## Finding the biaxial strain in its plane at which MoS2 (single layer) reaches a given minimum direct gap

Consider MoS2 (single layer). Calculations with LAK in VASP 6.6.1 are used to find the biaxial strain in its plane at which its minimum direct gap equals 1.92 eV, to within 0.01 eV. Before these calculations, the structures were relaxed with PBEsol, a different method. The setting cannot be varied freely here, because results can be obtained at 0, +0.5, +1 and +1.5 % and at no other values.

Our first run is made at +1.5 %, and it gives 1.80 eV.

With the first setting taken from one end of the range, the value it gives is too low, and so the search can only continue in one direction. Moving on to +1 %, we obtain 1.86 eV.

The straight line through the two latest runs meets the target at about +0.50 %. Taking the nearest available setting, +0.5 %, we find 1.92 eV.

That is close enough to 1.92 eV to meet the tolerance, and the search is therefore finished.